### Adjusting strain along [001] under uniaxial stress to reach a target volume per atom in MgZnCd2Te4 (Cm)

At which strain along [001] under uniaxial stress does MgZnCd2Te4 (Cm) have a volume per atom of 33.94 Å³, to within 0.01 Å³? Calculations with PBE in VASP are used to answer this. Runs are possible only at the following settings: -1, -0.5, 0, +0.5 and +1 %.

Starting at -0.5 %, the calculation gives 34.00 Å³.

The value so far is too high. Because stretching a crystal usually gives it more volume, the next run uses -1 %, which gives 33.94 Å³.

This lies within the tolerance, so the search ends here.